Search for a given transverse speed of sound among crystals of space group Pm that contain nitrogen

Among 11 crystals of space group Pm that contain nitrogen, one is sought whose transverse speed of sound equals 2.0 km/s, to within 0.1 km/s. Candidates are calculated one after another with PET-OMat-S, using UPET.

Earlier calculations provide the volume per atom of each candidate, as listed in the following table.

```
candidate    volume per atom (Å³)
Al3Ga3In2N8                12.320
AlIn2AsN4                  14.581
HfTiN                      13.984
ScAl3Ga4N8                 11.679
ZrHf2N4                    16.127
Sc3GaIn2N6                 11.796
AlIn7Sb2N6                 20.131
YInN2                      13.890
Si3Sn3N8                   13.578
Hf3Ti2CrN6                 10.583
Si2Ge3SnN8                 12.549
```

Among crystals of space group Pm that contain nitrogen, previous calculations indicate that a larger volume per atom generally accompanies a lower transverse speed of sound. The search is directed accordingly.

Starting with AlIn2AsN4, the calculated transverse speed of sound amounts to 2.7 km/s. Because this value is above the target, the next calculation concerns ZrHf2N4, whose volume per atom is larger, at 16.127 Å³. It returns 2.4 km/s. This result is too high, so a crystal with a larger volume per atom is taken next: AlIn7Sb2N6, whose volume per atom is 20.131 Å³. It gives 2.0 km/s. The value lies within the tolerance of the target, and the crystal sought has been identified after three runs.